Using PET-OMat-S calculations in UPET 0.3.1, one crystal at a time, we look among 10 crystals of space group I4_1/a for a maximum zone-centre phonon frequency without LO shift of 363.6 cm⁻¹, within 10.0 cm⁻¹.

For each candidate, the mean nearest-neighbour distance has been calculated before, and we gather these values in the table below.

```
candidate  mean nearest-neighbour distance (Å)
ZnCdF4                                  2.0251
TiNbS4                                  2.3638
In4Ni                                   2.6953
WSbO4                                   1.9914
WAsO4                                   2.0638
MnZnF4                                  2.0052
SrMn2O4                                 2.0005
CdNi2O4                                 1.9712
MgZnF4                                  1.9753
KMoO4                                   1.9605
```

For crystals of space group I4_1/a, earlier results indicate that mean nearest-neighbour distance and maximum zone-centre phonon frequency without LO shift mostly run against each other. A larger mean nearest-neighbour distance tends to mean a smaller value of maximum zone-centre phonon frequency without LO shift, and we let this steer the search.

Beginning with WSbO4, we find 639.5 cm⁻¹.

Since the result is too high, we choose TiNbS4, whose mean nearest-neighbour distance of 2.3638 Å is larger. The calculation gives 398.9 cm⁻¹.

The value lies above the target, so the next candidate should have a larger mean nearest-neighbour distance. We take In4Ni, with 2.6953 Å, and obtain 178.6 cm⁻¹.

Having completed three runs, we can state the outcome of the exercise. The rule of the search, read against the results obtained, requires a mean nearest-neighbour distance between 2.3638 Å and 2.6953 Å if the crystal is to reach 363.6 cm⁻¹. Since none of the remaining candidates has a mean nearest-neighbour distance in that range, the search stops here without a match, the nearest result being 398.9 cm⁻¹ for TiNbS4.